Screening crystals of three elements for a target band gap

There are 10 crystals of three elements. We need one with a band gap of 1.510 eV within 0.100 eV. Each candidate is run separately with PBE in GPAW with local orbitals. The crystal structures were relaxed beforehand with PBEsol.

For every candidate, the mean atomic mass is known in advance. It is given below.

| candidate | mean atomic mass (u) |
|---|---|
| PbTiO3 (cubic perovskite) | 60.61 |
| In3SbAs2 (P3m1) | 102.68 |
| Cd2TeSe (R3m) | 107.85 |
| MgGeTe3 (Pm) | 95.95 |
| Si3GeO8 (Cmmm) | 23.74 |
| MgZr2O5 (Cmcm) | 35.84 |
| Fe4SbAs (P4mm) | 70.01 |
| MgZnO2 (P3m1) | 30.42 |
| Cu4I3Cl (P-43m) | 83.79 |
| NbV3O8 (C222) | 31.14 |

In earlier results for crystals of three elements, mean atomic mass and band gap mostly move in opposite directions. A higher mean atomic mass points to a smaller band gap. The next candidate is picked on that basis.

Cd2TeSe is calculated first and gives 0.293 eV. The value falls short. A crystal with a lower mean atomic mass should help. Cu4I3Cl, at 83.79 u, gives 0.798 eV. Below target. Next candidate: Fe4SbAs, whose mean atomic mass is lower at 70.01 u. Result: 0.000 eV. Fe4SbAs breaks the rule of thumb. Its result is further from the target, so the mean atomic mass alone is not enough. The search continues. To bring the value up, we move to MgZr2O5, whose mean atomic mass of 35.84 u is lower. Its result is 4.201 eV. The last two results, on a straight line, point to a mean atomic mass of about 57.73 u. PbTiO3 (60.61 u) is nearest and gives 1.487 eV. This crystal fits the target 1.510 eV. The search ends here, after five runs.